### Adjusting the lattice parameter a of TiTaCuRu (F-43m) by varying the pressure

To determine the pressure at which TiTaCuRu (F-43m) attains a lattice parameter a of 6.2050 Å, within 0.0030 Å, a series of PBE calculations was carried out in VASP. Calculations are available only at 0, 2, 4 and 6 GPa, so the search is confined to these settings.

Starting at 2 GPa, the calculation gives 6.2232 Å. It is known that pressure usually shortens the lattice parameters. As the result so far was too high, the search continued with 4 GPa, yielding 6.2030 Å. This lies within the tolerance, and the search ended there. Interpolated between the runs, the setting for exactly 6.2050 Å lies at about 3.80 GPa.